The task is to find, among 14 crystals of three elements, the one with a mean nearest-neighbour distance of 2.46 Å within 0.04 Å. Calculations with optB88-vdW in CP2K 2026.2 treat the candidates one by one.

The candidates and their known mean atomic masses are as follows.

```
candidate          mean atomic mass (u)
Al2CoRu (Heusler)                  53.5
In2SbAs (P3m1)                    106.6
AlAsN2 (P3m1)                      32.5
Zr3HfN4 (Cmmm)                     63.5
PtSnTe4 (P-3m1)                   137.4
BaTiO3 (P4mm)                      46.6
Ta3VS10 (Pmm2)                     65.3
GaBP2 (P-4m2)                      35.6
ZrPbS3 (R3m)                       78.9
RbLuO2 (R-3m)                      73.1
CaCdPd2 (Heusler)                  91.3
SnPO3 (C2/m)                       39.5
AlGa4P5 (R3m)                      46.1
NiPdAs (P-62m)                     80.0
```

In earlier results for crystals of three elements, the mean nearest-neighbour distance is mostly larger when the mean atomic mass is higher. The candidates are chosen with this in mind.

The first result, for AlAsN2, is 1.94 Å. Too low. A candidate with a higher mean atomic mass follows, namely ZrPbS3 at 78.9 u, and yields 2.64 Å. A straight line through the last two results puts the target at a mean atomic mass of about 67.0 u. Among the remaining candidates, Ta3VS10 comes nearest (65.3 u) and gives 2.32 Å. By a linear estimate, the target corresponds to a mean atomic mass of about 71.2 u. Of the candidates left, RbLuO2 with 73.1 u comes closest and returns 2.43 Å. This matches the target of 2.46 Å, and the search ends after four runs.